At which uniaxial strain along z the band gap of LiCl (rock salt) comes to 6.08 eV, within 0.01 eV, is settled here by calculations with PBE in the unnamed code. Within this work, runs are possible at -3, -2.5, -2, -1.5, -1, -0.5, 0, +0.5, +1, +1.5, +2, +2.5 and +3 % and at no other settings.

A first run is made at 0 % and gives 6.26 eV. Since the value is too high and one run alone cannot show the direction, a second run follows at -1 %, giving 6.31 eV. According to a linear estimate from the last two runs, the target lies near +3.60 %. The closest available setting, +3 %, gives 6.05 eV. From a straight line through the last two points, about +2.54 % should reach the target. Running at the nearest setting, +2.5 %, gives 6.08 eV. Since this result is close enough to the target of 6.08 eV, the search ends.

The complete set of runs, arranged in the order in which they were made, is given in the table that follows.

```
strain (%),band gap (eV)
0,6.26
-1,6.31
3,6.05
2.5,6.08
```